The electronic permittivity of NaNO2 (Imm2) depends on the share of Na replaced by Li. Using PBE in VASP 6.6.1, we search for the setting that brings it to 2.377, within 0.030. Each run must use one of the following settings: 0, 33.3, 66.7 and 100 %.

At 33.3 %, the calculation yields 2.323. The value is below the target, and one run alone does not indicate the direction of change. A second run at 66.7 % gives 2.467. Since 33.3 % and 66.7 % are neighbouring settings whose results bracket the target of 2.377, and neither result is within the tolerance, no available setting satisfies the condition. The nearest result is 2.323, obtained with 33.3 %. By linear interpolation the target corresponds to about 46 %.